**Search over strain along [110] under uniaxial stress for a prescribed volume per atom of Cr3Ge (Pm-3n)**

To identify the strain along [110] under uniaxial stress giving a volume per atom of 11.55 Å³ (tolerance 0.01 Å³) for Cr3Ge (Pm-3n), we performed PBEsol calculations in the unnamed code at several settings. Runs are available at -3, -2, -1 and 0 % and at no other settings.

We began at −3 %, which yields 11.45 Å³.

Because stretching a crystal usually gives it more volume, a result that is too low points towards −2 %. The calculation at that setting gives 11.50 Å³.

A straight line through the last two runs reaches the target at about −1.0 %. The nearest available setting is −1 %, which gives 11.55 Å³.

This meets the target within the tolerance, and the search is therefore complete.